Finding the biaxial strain in the (100) plane at which Ta2CN (P4/nmm) reaches a target mean nearest-neighbour distance

We determine at what biaxial strain in the (100) plane the mean nearest-neighbour distance of Ta2CN (P4/nmm) comes to 2.211 Å within a tolerance of 0.001 Å. The calculations are carried out with PBE in VASP 6.6.1. Runs are available at 0, +1, +2 and +3 % and at no other setting.

The search opens with a run at 0 %, which gives 2.202 Å. As the current result is too low and stretching a crystal usually moves its atoms apart, the search continues on the side this indicates, with +2 %. That run gives 2.216 Å.

Fitting a straight line to the last two results suggests a setting of about +1.3 %. The run at +1 %, which is closest to this estimate, gives 2.211 Å. With this value inside the tolerance, the search is complete after three runs.